The question is which of 10 crystals that contain fluorine has a Debye temperature of 356 K, within 10 K. The Debye temperature is calculated for one candidate at a time with PET-OMAD-S in UPET 0.3.1.

Each candidate has a mean nearest-neighbour distance from earlier calculations. These values are collected in the table.

```
candidate            mean nearest-neighbour distance (Å)
Rb4I3F (Pm-3m)                                    3.5368
KAuF4 (I4/mcm)                                    2.0601
Cs4ClF3 (Pm-3m)                                   3.1469
CaAgTeF (P4/nmm)                                  2.6273
RbKMg2F6 (Fm-3m)                                  2.1808
Li2NbF6 (P-31m)                                   1.9927
LiPF6 (R-3)                                       1.6817
Ba3In2O5F2 (I4/mmm)                               2.3403
SrBrF (P4/nmm)                                    2.7244
BaCd3F8 (Pm-3m)                                   2.3904
```

For crystals that contain fluorine, the mean nearest-neighbour distance and the Debye temperature tend to move in opposite directions. A larger mean nearest-neighbour distance usually means a lower Debye temperature. The search uses this pattern.

1. The first candidate is SrBrF. Its Debye temperature comes out as 258 K.
2. The result falls short. Next comes Ba3In2O5F2, with a smaller mean nearest-neighbour distance of 2.3403 Å. The calculation gives 313 K.
3. The last two results, joined by a straight line, suggest a mean nearest-neighbour distance of about 2.0400 Å. Among those left, KAuF4 (2.0601 Å) is closest, and it gives 180 K.
4. The calculation for KAuF4 did not bring the target closer. Clearly the mean nearest-neighbour distance does not decide alone. The search continues. A result that is too low calls for a smaller mean nearest-neighbour distance. The candidate LiPF6 has 1.6817 Å. It yields 359 K.

With this result the search is complete after four runs. This crystal is the answer.